**Matching a target minimum direct gap within crystals that contain germanium**

This section searches 9 crystals that contain germanium for a minimum direct gap of 2.819 eV, with a tolerance of 0.090 eV. The minimum direct gap is calculated for each candidate in turn, with LDA in CP2K. Before these calculations, the structures were relaxed with a different method, r2SCAN. Below, each candidate is listed with its mean atomic mass, which is known beforehand.

```
candidate           mean atomic mass (u)
Zr2TiGeO8 (Cm)                        36
La2TiGeO7 (Cmc2_1)                    46
MnGeO3 (R-3)                          35
Si5GeN8 (Pm)                          23
Ge3Sb2Te3S3 (Cm)                      85
Si4Ge5Sn (Cm)                         59
Si7Ge3 (R3m)                          41
Si8Ge7C (C2)                          47
Si6Ge3Sn3N16 (P1)                     35
```

The choice is guided by a trend seen in earlier results for crystals that contain germanium: those with a higher mean atomic mass mostly show a smaller minimum direct gap.

The calculation for Si7Ge3, the first candidate, gives 1.128 eV.

Since the value is too low, the search turns to a lower mean atomic mass, choosing Si5GeN8 (23 u). It gives 4.197 eV.

Too high, so Zr2TiGeO8 is tried next, with a higher mean atomic mass of 36 u. Its result is 2.847 eV.

With this result the target is met, and the search among the crystals is complete.